Biaxial strain in the (001) plane needed for a given minimum direct gap in AlPO4 (I-4)

This entry records a search for the biaxial strain in the (001) plane at which AlPO4 (I-4) attains a minimum direct gap of 6.605 eV to within 0.005 eV, using r2SCAN in the unnamed plane-wave code. Calculations for this entry are available only at -2.25, -1.5, -0.75 and 0 %.

The first run, at 0 %, gives 6.500 eV. The opening run sat at the end of the available range and fell short of the target. Only one direction is left to try, so -1.5 % follows, with a result of 6.569 eV. Taking a straight line through the previous two runs, the target falls at about -2.28 %, and the closest setting that can be used, -2.25 %, produces 6.603 eV. This result lies within the tolerance, and the search ends.

Below, the same runs are set out one per row, following the order in which they were made.

```
strain (%)  minimum direct gap (eV)
0                             6.500
-1.5                          6.569
-2.25                         6.603
```